### Biaxial strain in the (10-10) plane as a control on the density of KPtS6I (P312)

The aim here is to find the biaxial strain in the (10-10) plane at which KPtS6I (P312) attains a density of 3.83 g/cm³, to within 0.01 g/cm³. The density is computed with PBEsol in VASP 6.6.1. Calculations are available only at the following settings: -1.5, -0.75, 0, +0.75 and +1.5 %.

At +1.5 %, the initial run returns 3.74 g/cm³.

The current value is too low, and the physics offers a clear guide here: stretching a crystal usually lowers its density. Following this, the search turns to +0.75 %, where the value is 3.77 g/cm³.

From a linear estimate based on the last two runs, the target should lie near -0.75 %. A run at the nearest available setting, -0.75 %, gives 3.83 g/cm³.

With the result now inside the tolerance, the search ends. It required three runs in all.

The table below lists every run described above, in the order in which it was carried out.

| strain (%) | density (g/cm³) |
|---|---|
| 1.5 | 3.74 |
| 0.75 | 3.77 |
| -0.75 | 3.83 |